Setting the volume per atom of MoP (WC type) by strain along [0001] under uniaxial stress

At what strain along [0001] under uniaxial stress does the volume per atom of MoP (WC type) reach 13.998 Å³, within 0.006 Å³? Calculations with AM05 in VASP 6.6.1 answer this. Runs are possible only at -0.8, 0, +0.8 and +1.6 %.

At +0.8 %, the result is 14.073 Å³. So far the result is too high. We know that stretching a crystal usually gives it more volume. That points to -0.8 %, which gives 13.997 Å³. With 13.997 Å³, the run at -0.8 % meets the target of 13.998 Å³. In total, two runs were needed. An interpolation between runs puts exactly 13.998 Å³ at about -0.779 %.